Finding the pressure that gives Mn3Si (Pm-3n) a target lattice parameter a

The target here is a lattice parameter a of 4.386 Å for Mn3Si (Pm-3n), accepted within 0.002 Å. Runs at different values of the pressure are calculated with PBEsol in VASP 6.6.1 until one meets it. Calculations are possible at 0, 2, 4, 6 and 8 GPa. Settings in between these values are not covered.

At 0 GPa, the first calculation gives 4.396 Å. So far the value is too high. It is known that pressure usually shortens the lattice parameters, and this points to 4 GPa as the next setting. The run there returns 4.375 Å. A straight line through the last two runs reaches the target at about 1.9 GPa. The nearest available setting is 2 GPa, which gives 4.385 Å. With this result inside the tolerance, the workflow stops, having used three runs in total.